Question: which of the 8 films that contain arsenic has an ionisation energy of 5.60 eV, within 0.01 eV? I calculate the ionisation energy with SCAN in VASP, one candidate at a time. I did not relax the structures with the method used for these numbers. They were relaxed with PBE first.

The band gap of every candidate is known from earlier calculations. I list them here.

| candidate | crystal structure | film | band gap (eV) |
|---|---|---|---|
| Ga5Sb2As3(010) | Cm | 6.3 Å | 0.351 |
| Ga2In3Sb2As3(11-20) | R3m | 6.6 Å | 0.538 |
| AlGaInAs3(11-20) | P3m1 | 10.4 Å | 1.113 |
| Al2SbAs(11-20) | R3m | 4.2 Å | 1.907 |
| GaInAsP(11-20) | R3m | 6.2 Å | 0.721 |
| GaAs(110) | zinc blende | 12.2 Å | 1.005 |
| Al2Ga3Sb2As3(100) | I-4m2 | 8.4 Å | 0.865 |
| AlGa2Sb2As(100) | Imm2 | 6.4 Å | 0.146 |

My choice follows earlier results for films that contain arsenic, in which a larger band gap mostly came with a higher ionisation energy.

For Al2Ga3Sb2As3(100), the first candidate, the ionisation energy is 4.97 eV. The result is too low. Next is Al2SbAs(11-20), with a band gap of 1.907 eV, which is larger. It gives 5.60 eV. That is the one. I stop here.